Using GLLB-SC in GPAW, we calculate the minimum direct gap of 13 crystals that contain oxygen one at a time until one reaches 8.925 eV, within 0.200 eV. The geometries were taken from an earlier relaxation with PBEsol. Each candidate's mean atomic mass, known beforehand, appears in the table below.

\begin{tabular}{lr}
\hline
candidate & mean atomic mass (u) \\
\hline
BaPb2As2O8 (P1) & 63.81 \\
CaSeO4 (I4\_1/a) & 30.51 \\
GeSnO4 (I-4m2) & 42.56 \\
MgCO3 (R-3c) & 16.86 \\
Y2GaInO6 (P-6m2) & 45.83 \\
Zr3GeO8 (I-42m) & 39.52 \\
LiBO2 (I-42d) & 12.44 \\
ZrSiO4 (I4\_1/a) & 30.55 \\
Cd2Sb2O7 (Fd-3m) & 52.76 \\
MgO (P6\_3/mmc) & 20.15 \\
BaHfGa2O6 (I-42m) & 55.13 \\
TaNbO5 (I4mm) & 50.55 \\
Sr2TaAlO6 (I4/m) & 47.92 \\
\hline
\end{tabular}

Within crystals that contain oxygen, earlier results link a higher mean atomic mass to a smaller minimum direct gap in most cases, which offers a guide for the search.

We begin with BaHfGa2O6, for which the calculation gives 4.810 eV.

Being below the target, this result leads us to ZrSiO4, which has a lower mean atomic mass of 30.55 u. The calculation returns 7.597 eV.

The last two results, joined by a straight line, point to a mean atomic mass of about 18.84 u. We take MgO, whose mean atomic mass of 20.15 u is closest, and obtain 6.584 eV.

The result for MgO moved away from the target, against the rule of thumb, so the mean atomic mass is evidently not all that matters. The search continues. Being below the target, this result leads us to LiBO2, which has a lower mean atomic mass of 12.44 u. The calculation returns 12.168 eV.

A straight line through the last two results puts the target at a mean atomic mass of about 16.92 u. Among the remaining candidates, MgCO3 comes nearest, at 16.86 u, and it gives 8.915 eV.

With MgCO3 at 8.915 eV, the target is met.